Calculations with PBE, run in VASP, were set up to find the biaxial strain in the (001) plane at which the density of HfTiPb2O6 (Pmm2) reached 8.67 g/cm³, give or take 0.01 g/cm³. Only a fixed set of settings was available for the simulations: 0, +0.8, +1.6 and +2.4 %.

Starting at 0 %, the calculation returned 8.81 g/cm³. With the current value too high, the search drew on a basic fact: stretching a crystal usually lowers its density. Following it, the next run was made at +0.8 % and gave 8.79 g/cm³.

Since the last step had not gone far enough, a run at +1.6 % followed. It gave 8.74 g/cm³. The last two runs, joined by a straight line, pointed to roughly +2.72 %. At +2.4 %, the closest setting on offer, the result was 8.67 g/cm³. That settled it. The result lay within the tolerance, and four runs had been enough.